The task is to find, among 9 crystals with the zinc-blende structure, a crystal with a maximum zone-centre phonon frequency without LO shift of 778.50 cm⁻¹ within 10.00 cm⁻¹. We calculate one candidate after another with optB88-vdW, using CP2K 2026.2. Each candidate's bulk modulus is known from earlier calculations. The values are as follows.

```
candidate  bulk modulus (GPa)
AlSb                     48.5
SiSn                     52.1
SiGe                     71.0
GaAs                     58.7
GaP                      76.0
SiC                     211.5
InAs                     48.0
GaN                     169.7
AlAs                     67.1
```

The choice follows a trend from earlier results. In crystals with the zinc-blende structure, the maximum zone-centre phonon frequency without LO shift is mostly higher when the bulk modulus is higher.

The first candidate is GaN, and its maximum zone-centre phonon frequency without LO shift is 527.65 cm⁻¹. Because the result is too low, we move to a higher bulk modulus and choose SiC (211.5 GPa). Its result is 779.42 cm⁻¹. The search stops here, after two runs, because this crystal meets the target closely enough.